# SrSnO3 (Imma): finding the right biaxial strain in the (001) plane for a target mean nearest-neighbour distance

So for SrSnO3 (Imma), we're looking for the biaxial strain in the (001) plane where the mean nearest-neighbour distance comes out at 2.1231 Å, within 0.0030 Å. The runs are rigid-ion Morse, done in LAMMPS. The choices are -4.5, -3, -1.5 and 0 %. Those are the only settings we can run.

Start with 0 %. It comes out at 2.1589 Å. Our value is too high. Because stretching a crystal usually moves its atoms apart, the next step is −1.5 %. It gives 2.1435 Å. A linear estimate from the last two runs says about −3.5 %. Closest available is −3 %. It gives 2.1288 Å. That step went the right way, but not far enough. So we go further, to −4.5 %. We get 2.1147 Å. Look at −4.5 % and −3 %. They are next to each other, and 2.1231 Å lies between their results. But neither is within the tolerance. −3 % is closer, with 2.1288 Å. If we join the two results with a straight line, we reach 2.1231 Å at roughly −3.6 %.